The search covers 8 films that contain palladium for a work function of 4.780 eV ± 0.010 eV. Each candidate is calculated separately with PBEsol in the unnamed code. The table lists the mean nearest-neighbour distance of every candidate, taken from earlier calculations.

```
candidate         crystal structure                     film  mean nearest-neighbour distance (Å)
Ni2Pd3Te5(11-20)                  –  10 Å, Ni at the surface                               2.5855
Pd2Pt7(0001)                  P-31m                   13.5 Å                               2.7470
Pd3Pt2Te5(11-20)                  –  10 Å, Pt at the surface                               2.6852
Fe2Pd3Te5(11-20)                  –  10 Å, Fe at the surface                               2.5908
Ag3Pd(311)                        –  10 Å, Pd at the surface                               2.7370
YPd2Ge2(100)                 I4/mmm                    6.3 Å                               2.5620
PdTe(11-20)               NiAs type                    8.3 Å                               2.6765
NiPdGe2(010)                 P2_1/m                    7.0 Å                               2.3499
```

Earlier results for films that contain palladium mostly pair a larger mean nearest-neighbour distance with a larger work function. The next candidate is chosen on that basis.

Starting with Fe2Pd3Te5(11-20), the calculated work function is 4.623 eV.

PdTe(11-20) follows, chosen for its larger mean nearest-neighbour distance of 2.6765 Å. Result: 4.777 eV.

This is close enough to 4.780 eV. The crystal sought has been found after two runs.